Search among crystals that contain arsenic for a given volume per atom

The task is to find, among 16 crystals that contain arsenic, one with a volume per atom of 23.6 Å³ within 0.5 Å³. Candidates are calculated one by one with PET-OMAD-S in UPET 0.3.1.

The table lists the known mean atomic mass of every candidate.

```
candidate    structure  mean atomic mass (u)
GaIn3Sb3As        Amm2                 106.8
Al2AsP              Pm                  40.0
GaInBiAs          Pmm2                 117.1
B6As              R-3m                  20.0
Ga2InBAs4           Pm                  70.6
BiAs               R3m                 142.0
In6AsPN4          P3m1                  70.9
Ga7Sb3As3P          P1                  79.2
AlGa2AsP4        P-4m2                  45.7
CaMg2AsN        P4/mmm                  35.5
Ta2Nb2Bi3As         C2                 156.2
GaIn3As2N2       P-4m2                  74.0
AlGa2InAs3P         Pm                  67.1
Al4SbAs2P          R3m                  51.3
Ga3InAsN3           Cm                  55.1
Mg4AuAs3         P-6m2                  64.9
```

Earlier results for crystals that contain arsenic show that those with a higher mean atomic mass mostly have a larger volume per atom. This guides the choice among the candidates.

The first candidate is GaIn3Sb3As, with a volume per atom of 31.5 Å³. This is too high, so the next candidate has a lower mean atomic mass: Al4SbAs2P, at 51.3 u. It gives 23.6 Å³. This is the crystal that was looked for, and the search stops here.